This search looks for a crystal among 10 crystals of four elements whose mean nearest-neighbour distance comes to 1.78 Å, to within 0.02 Å. Each is calculated in turn with MACE-MPA-0 in MACE 0.3.16.

Mean atomic mass is already known for all candidates:

| candidate | structure | mean atomic mass (u) |
|---|---|---|
| Ti3Ta3Al2C4 | P3m1 | 65.7 |
| ZrRuPb2O6 | I4/m | 70.3 |
| InAg5SbO6 | P312 | 67.1 |
| Zn2Cd2SO3 | P4/mmm | 54.5 |
| Sr2ScRuO6 | R-3 | 41.7 |
| LiNiP3O9 | R3 | 21.6 |
| CoNiSeS | P3m1 | 57.2 |
| ScAlBN3 | P3m1 | 20.8 |
| ZrHf2VN4 | Pmm2 | 69.4 |
| KScHf2O6 | Amm2 | 53.7 |

Guide for the selection: in earlier results for crystals of four elements, mean atomic masses and mean nearest-neighbour distances mostly rise together.

Starting with Sr2ScRuO6, the mean nearest-neighbour distance comes out as 2.11 Å.

Result too high. Next candidate ScAlBN3, mean atomic mass 20.8 u, lower than before. Result 1.77 Å.

ScAlBN3 gives 1.77 Å. Target met after two runs.